# Band gap of Al2Ga3InN6 (Cm) tuned by share of Ga replaced by Sc

Goal: a band gap of 2.265 eV (within 0.040 eV) for Al2Ga3InN6 (Cm), to be reached by adjusting the share of Ga replaced by Sc. All runs used r2SCAN in the unnamed code. The crystal structures had been relaxed with PBE before these calculations. The runs were limited to 0, 33.3, 66.7 and 100 %. No other settings were possible.

A first calculation at 66.7 % gave 2.716 eV. Since the value was too high and one run gave no direction, the next run was placed at 0 %. Result: 2.076 eV. From a straight line through the last two points, the target lay at about 20 %. At 33.3 %, the nearest available setting, the result was 2.278 eV. This result was close enough to the target of 2.265 eV, within the tolerance, and the search was finished.